## Locating a target density of states near the Fermi level among crystals of space group P-3m1

Calculations with r2SCAN+D3(BJ) in VASP are made for one candidate at a time, to find which of 12 crystals of space group P-3m1 has a density of states near the Fermi level of 0.74 states/eV per atom within 0.01 states/eV per atom. For each candidate, the mean nearest-neighbour distance from earlier calculations is shown in the table.

| candidate | mean nearest-neighbour distance (Å) |
|---|---|
| Mg2CdBi2 | 2.970 |
| TiSeS | 2.482 |
| GaTlTeSe | 2.642 |
| TiTaSe4 | 2.569 |
| HfTaSe4 | 2.626 |
| Sb2Te | 2.985 |
| ZrTaSe4 | 2.640 |
| Ge3Se4S2 | 2.504 |
| ZrHfTe2Se2 | 2.784 |
| HfNbS4 | 2.503 |
| TiNbS4 | 2.443 |
| ReSeS | 2.427 |

The choice is guided by earlier results for crystals of space group P-3m1, in which those with a larger mean nearest-neighbour distance mostly have a lower density of states near the Fermi level. The search starts with TiNbS4, giving 0.38 states/eV per atom. The result falls short of the target, and a candidate with a smaller mean nearest-neighbour distance is therefore chosen, namely ReSeS (2.427 Å). It yields 0.74 states/eV per atom. The target value of 0.74 states/eV per atom is reached with this crystal, after two runs in total.